**Pressure as a control on the static permittivity of ScAlGa2N4 (P-42m)**

We ask at which pressure the static permittivity of ScAlGa2N4 (P-42m) reaches 10.63, within 0.05, and answer this with calculations using PBEsol in VASP. Runs are available at 0, 4, 8, 12 and 16 GPa and at no other settings.

A first run at 8 GPa returns 10.40. We need a second point to find the direction, as the result is too low. At 4 GPa, the calculation yields 10.64. The value now falls within the tolerance, which ends the search after two runs.